Suppose we need a linear thermal expansion coefficient at 300 K of 14.46 ×10⁻⁶/K, within 0.30 ×10⁻⁶/K, and have 10 elemental crystals to choose from. Using PBEsol in VASP 6.6.1, we calculate the linear thermal expansion coefficient at 300 K of one candidate after another.

Here is the Debye temperature of each candidate, as found in earlier calculations.

```
candidate  structure  elastic Debye temperature (K)
Cu               fcc                         374.13
Ru               hcp                         577.97
Ru               fcc                         562.20
Tc               hcp                         502.02
Sr               hcp                         136.35
Rh              R-3m                         462.86
Cu              R-3m                         372.92
Cu          P6_3/mmc                         368.89
Te            P3_121                         195.86
Ge          P6_3/mmc                         342.74
```

Earlier results show a rule for elemental crystals: if the Debye temperature is higher, the linear thermal expansion coefficient at 300 K is mostly smaller. The choice follows this rule.

1. Candidate one is Ru (hcp), and its linear thermal expansion coefficient at 300 K is 5.83 ×10⁻⁶/K.
2. The result is below the target, so we move to a lower Debye temperature. The crystal Cu (P6_3/mmc), at 368.89 K, gives 14.09 ×10⁻⁶/K.
3. Too low. We pick a crystal with a lower Debye temperature, Ge (342.74 K), and get 5.85 ×10⁻⁶/K.
4. This is a step in the wrong direction: Ge breaks the rule of thumb. More than Debye temperature matters here, and we keep looking. Since the value is too low, the next candidate has a lower Debye temperature: Sr with 136.35 K, giving 22.04 ×10⁻⁶/K.
5. Draw a straight line through the last two results: it reaches the target at a Debye temperature of about 232.98 K. Among those left, Te with 195.86 K is nearest. Its result is 14.37 ×10⁻⁶/K.

So this is the crystal we wanted, found after five runs.